A target band gap among crystals that contain gallium

We search 11 crystals that contain gallium for a band gap of 1.5 eV, within 0.2 eV, calculating one candidate at a time with HSE06 in the unnamed code. The crystal structures had been relaxed beforehand with a different method, PBEsol. For each candidate, the mean atomic mass is known in advance, as the following table shows.

```
candidate	structure	mean atomic mass (u)
Sc3GaN4	Fmmm	33
MnGa2O4	spinel	37
Sc3GaN4	C2/c	33
Al3Ga2InP6	Cm	43
Al2GaInO6	R3	33
GaIn5SbP5	P3m1	77
ScAl2GaO6	R3	26
AlGa2Sb4As	P-4m2	91
Ga2CO	R3m	42
Ga2SbAs	F-43m	84
AlGa2In3N6	P3m1	50
```

Earlier results for crystals that contain gallium show that those with a higher mean atomic mass mostly have a smaller band gap, and we use this to guide the choice of the next candidate.

The search starts with Al3Ga2InP6, for which the result is 2.2 eV. The value is too high. A higher mean atomic mass should help, so we take AlGa2In3N6, whose mean atomic mass is 50 u, and obtain 1.3 eV. This is the crystal we were looking for, so the search ends here after two runs.